Among 11 crystals that contain silicon, a crystal with a density of 3.638 g/cm³, within 0.200 g/cm³, was sought. Candidates were calculated one after another with PET-OMat-S in UPET. Each candidate was listed with its mean atomic mass, which was known beforehand.

| candidate | structure | mean atomic mass (u) |
|---|---|---|
| CaAl2Si2 | P4mm | 30.0 |
| Si2Sn | I4/mmm | 58.3 |
| TiNiPt2Si4 | Pm | 76.1 |
| ZrTiTa2Si4 | Pmmm | 76.7 |
| CaFeSi2O6 | C2/c | 24.8 |
| Pt2IrMo3Si3 | P3m1 | 106.1 |
| Si3Ge4Sn | Cm | 61.7 |
| TaSiC2 | P-6m2 | 58.3 |
| Si7C | Amm2 | 26.1 |
| Fe2SiGe | P2_1 | 53.1 |
| Ti3NbSi8 | Pmm2 | 38.4 |

In earlier results for crystals that contain silicon, those with a higher mean atomic mass had mostly shown a higher density. The candidates were selected on this basis.

The first candidate was TaSiC2, with a density of 8.030 g/cm³.

The result exceeded the target, and CaFeSi2O6, whose mean atomic mass was 24.8 u, was chosen for its lower mean atomic mass. It gave 3.499 g/cm³.

This was the crystal that had been looked for, and the search ended.